Calculations with PW91 in ABINIT, performed for one candidate at a time, were used to find which of 15 crystals of two elements has a mean nearest-neighbour distance of 2.7383 Å, within 0.0400 Å.

The mean atomic mass of each candidate is already known and listed below.

```
candidate,mean atomic mass (u)
SiO2 (rutile),20
WN (WC type),99
SiO2 (fluorite),20
TiO2 (P4_2/mnm),27
WN (wurtzite),99
GeO2 (rutile),35
Si3Sn5 (P-43m),85
ZrOs (CsCl type),141
GeSe (rock salt),76
TiW (CsCl type),116
InN (rock salt),64
PbSe (rock salt),143
ZnO (wurtzite),41
LiCl (rock salt),21
NbAl3 (I4/mmm),43
```

The choice of the next candidate was based on earlier results for crystals of two elements, in which a higher mean atomic mass mostly accompanies a larger mean nearest-neighbour distance.

We began with WN (WC type), whose mean nearest-neighbour distance comes out as 2.2048 Å. The result falls short of the target. Moving to a higher mean atomic mass, we calculated PbSe (143 u) and obtained 3.1010 Å. Following the linear estimate of about 125 u for the mean atomic mass, the next candidate was TiW (116 u), which yields 2.7526 Å. With this result within the tolerance, the crystal meets the target of 2.7383 Å, and no further candidates were examined.